Among 15 silver-doped crystals, we looked for a crystal with a change in volume per atom of 3.12 %, within 0.10 %. Each candidate was calculated separately with PBE in the unnamed code.

We started from the distance to the site's neighbours of the candidates, which earlier calculations had already provided, as given below.

| candidate | crystal structure | defect | mean distance to neighbours (Å) |
|---|---|---|---|
| Cu2Sb | P4/nmm | Ag-doped, −1.5% biaxial strain in the (001) plane, cell of 24 atoms | 2.7830 |
| ZrTi3Si4 | Pm | Ag-doped, cell of 32 atoms | 2.7186 |
| Ta6In5 | P6_3/mmc | Ag-doped, cell of 44 atoms | 2.9778 |
| PtRu5 | P-6m2 | Ag-doped, +1.5% biaxial strain in the (0001) plane, cell of 24 atoms | 2.7541 |
| CdSnPb4Te6 | P-3m1 | Ag-doped, cell of 36 atoms | 3.1063 |
| MgZnO2 | P-4m2 | Ag-doped, cell of 32 atoms | 2.2210 |
| HfZn2SnO6 | R3 | Ag-doped, cell of 40 atoms | 2.2333 |
| AlCuSiSe4 | Ama2 | Ag-doped, cell of 42 atoms | 2.6147 |
| NiSi | Pnma | Ag-doped, cell of 32 atoms | 2.6030 |
| Mg2SiO4 | spinel | Ag-doped, cell of 56 atoms | 2.2510 |
| Si2GeO6 | C2 | Ag-doped, cell of 36 atoms | 1.9868 |
| Ti3TaSi4 | Pmmm | Ag-doped, cell of 32 atoms | 2.8755 |
| RuSb2 | Pnnm | Ag-doped, cell of 24 atoms | 2.7879 |
| Au3Pt5 | I4/mmm | Ag-doped, cell of 32 atoms | 2.8469 |
| MgRuSn4 | I4/mcm | Ag-doped, cell of 24 atoms | 2.9919 |

We used a trend seen in earlier results for silver-doped crystals: a larger distance to the site's neighbours mostly went with a smaller change in volume per atom. The search began with Ag-doped PtRu5. Its change in volume per atom was calculated as 0.60 %. That was too low, so a crystal with a smaller distance to the site's neighbours came next: Ag-doped MgZnO2, whose distance to the site's neighbours was 2.2210 Å. It gave 1.71 %. The result was below the target, and we moved to a smaller distance to the site's neighbours with Ag-doped Si2GeO6 (1.9868 Å), which gave 3.17 %. This was the crystal we had been looking for, and the search ended there.